# Strain along [010] under uniaxial stress as a handle on the minimum direct gap of Al2In2As3P (Cm)

We look for the strain along [010] under uniaxial stress at which Al2In2As3P (Cm) has a minimum direct gap of 0.822 eV, within 0.005 eV, using PBEsol in GPAW 26.7.0. The set of possible settings is limited to -2.4, -1.6, -0.8 and 0 %.

The search begins with a run at -2.4 %, which gives 0.710 eV. An extreme setting was used first, and the result was too low. The remaining candidates all lie on one side of it. Next is -1.6 %, with a result of 0.753 eV. From the last two runs, a linear estimate places the target at about -0.32 %. At 0 %, the nearest available setting, we obtain 0.820 eV. The result lies within the tolerance, and the search is done after three runs.

The following table gives each of these runs in turn, from first to last.

| strain (%) | minimum direct gap (eV) |
|---|---|
| -2.4 | 0.710 |
| -1.6 | 0.753 |
| 0 | 0.820 |